The question is at which strain along [100] under uniaxial stress the volume per atom of La2SnPbS6 (P2_1/c) reaches 24.366 Å³, within 0.020 Å³. Calculations with PBEsol in VASP answer it. Calculations are available only at -3.6, -2.4, -1.2 and 0 %, so the answer must be chosen from these settings.

The search begins at 0 % with a value of 24.453 Å³.

The value so far is too high. Since stretching a crystal usually gives it more volume, the next run uses -1.2 %, which gives 24.357 Å³.

The target of 24.366 Å³ is thereby reached within the tolerance, after two runs in total.